**A crystal with a target minimum direct gap among crystals of three elements**

A minimum direct gap of 2.493 eV, within 0.200 eV, is the target. The 15 candidates are crystals of three elements, and each is calculated individually with PBEsol0 in VASP. The structures were not relaxed at the level used here. They were relaxed beforehand with LDA. The mean atomic mass of each candidate is already known and listed below.

| candidate | structure | mean atomic mass (u) |
|---|---|---|
| NaLi2Bi | Heusler | 61 |
| NaLi2As | Heusler | 28 |
| ZrGeO4 | P-4m2 | 38 |
| MgZnO2 | P-4m2 | 30 |
| Pb4Te3Se | R-3m | 161 |
| Cd2TeSe | R3m | 108 |
| ZnGeN2 | R3m | 42 |
| NaBr2F | P4/mmm | 50 |
| Cd2TeSe | P-4m2 | 108 |
| NaLi2Sb | Heusler | 40 |
| Zn5CdSe6 | P3m1 | 76 |
| SiGeO4 | Pmn2_1 | 27 |
| GeSnO4 | Pmn2_1 | 43 |
| Sn4Te3Se | R-3m | 117 |
| ZrHfO4 | P-4m2 | 56 |

The choice of candidates rests on earlier results for crystals of three elements. In these, the minimum direct gap is mostly smaller where the mean atomic mass is higher.

The first candidate, NaLi2As, gives 3.486 eV.

Since the result is too high, NaBr2F is chosen next for its higher mean atomic mass of 50 u. It yields 2.528 eV.

The search concludes with NaBr2F. Its result of 2.528 eV meets the target of 2.493 eV.